Calculations with PBE in VASP 6.6.1 are used to find the share of S replaced by O at which NaCu4S4 (P-3m1) has a mean nearest-neighbour distance of 2.006 Å, to within 0.010 Å. No settings other than 0, 25, 50, 75 and 100 % were considered in the runs.

A first run at 75 % gives 2.032 Å.

With the value too high and only one run available, the direction is unknown. A second run is therefore made at 50 %, giving 2.099 Å.

The change moved the value away from the target. A run on the other side, at 100 %, gives 1.974 Å.

No setting meets the target. The neighbouring settings 75 % and 100 % give results on either side of 2.006 Å, but neither lies within the tolerance. The closer of the two is 75 %, with 2.032 Å. Linear interpolation between them reaches the target at about 86 %.